The question here is which of 12 crystals of space group P3m1 has a volume per atom of 12.1 Å³ to within 0.8 Å³. We calculate the volume per atom candidate by candidate with PET-OMAD-S, using UPET.

The table below gives the mean atomic mass of each candidate, which is known beforehand.

| candidate | mean atomic mass (u) |
|---|---|
| InB2PN2 | 32.6 |
| ZnSiP2 | 38.9 |
| AlIn5N6 | 57.1 |
| Nb3VC2 | 58.9 |
| AlBSbP | 47.6 |
| Ga5InN6 | 45.6 |
| ZnCdTe2 | 108.2 |
| Cd2PI | 95.7 |
| GaBSbAs | 69.3 |
| Al6Sb2P3N | 42.7 |
| Nb6WC2O5 | 60.4 |
| SnPb3 | 185.1 |

In earlier results for crystals of space group P3m1, candidates with a higher mean atomic mass mostly also had a larger volume per atom, so we let the mean atomic mass steer the search.

The search starts with AlIn5N6, which gives 14.7 Å³. The value lies above the target, so we move to Ga5InN6, whose lower mean atomic mass of 45.6 u should help. It gives 12.0 Å³. This is close enough to 12.1 Å³ to satisfy the tolerance, and we take this crystal as the result.